### Finding the pressure that gives MgO (rock salt) a chosen band gap

For MgO (rock salt), the question is which pressure brings the band gap to 4.70 eV within 0.06 eV. Calculations with PBE in the unnamed plane-wave code were used to find out. It should be said that runs could only be carried out at -2, -1, 0, 0.9, 2.1, 4.5, 9, 15, 22.5 and 30 GPa, and no intermediate settings were considered.

The search began with a run at 0 GPa, giving 4.46 eV. As the value is too low and the right direction is not yet known, the next run was at 9 GPa. It gives 4.98 eV. A linear estimate from the last two runs puts the target at roughly 4.15 GPa, so the next run was at 4.5 GPa, the closest setting available. It gives 4.73 eV. Since this is within the tolerance, the search stopped at this point, having taken three runs.